# Selection of a crystal with a given transverse speed of sound from a set of crystals that contain sodium

Which of 13 crystals that contain sodium has a transverse speed of sound of 2.315 km/s, to within 0.030 km/s, is determined by calculating one candidate after another with PET-MAD-S 1.6 in UPET.

The candidates are listed below together with their volume per atom, taken from earlier calculations.

```
candidate,structure,volume per atom (Å³)
CsNaGeCl6,F-43m,29.960
K2Na3Br5,I4/mmm,30.436
NaAgICl,P4/mmm,26.609
NaHfCuN2,P-4m2,15.531
Na9Sb2P,Immm,24.271
Na3Sb,I4/mmm,25.730
KNaI2,R-3m,38.320
Na2InBr2Cl,P3m1,28.049
Cs2NaAlCl6,Fm-3m,27.244
Na4Ag2SbAs,Amm2,24.447
Ba2Na2CS,P-6m2,25.181
Na3YF6,P2_1/c,14.039
Na2LiBr2Cl,P3m1,22.945
```

Among crystals that contain sodium, earlier results indicate that the transverse speed of sound is mostly lower where the volume per atom is larger. This trend was used in selecting candidates.

Starting with CsNaGeCl6, a value of 1.846 km/s is obtained. This result is too low, so a crystal with a smaller volume per atom is taken next: NaHfCuN2, with a volume per atom of 15.531 Å³. It gives 2.112 km/s. Since the value is too low, the search moves to a smaller volume per atom. For Na3YF6, with 14.039 Å³, 2.509 km/s is obtained. A volume per atom between 14.039 Å³ and 15.531 Å³ is indicated by the search rule together with the results obtained so far. Since no untried candidate has a volume per atom within these bounds, no further calculations were carried out. The closest result, 2.509 km/s, was obtained for Na3YF6.